For MoS2 (P6_3/mmc), the number of layers is varied until the band gap reaches 1.54 eV within 0.04 eV. Each run is an HSE06@PBE calculation in GPAW 26.7.0. For the crystal structures, a prior relaxation with PBE+D3(BJ) was used. The data set covers 1, 2, 3 and 4 layers and no intermediate settings.

A first calculation at 2 layers yields 1.77 eV.

The value is above the target. With only one run, the direction is not yet known, so 3 layers is tried next and gives 1.54 eV. With the target of 1.54 eV met within the tolerance, the search ends.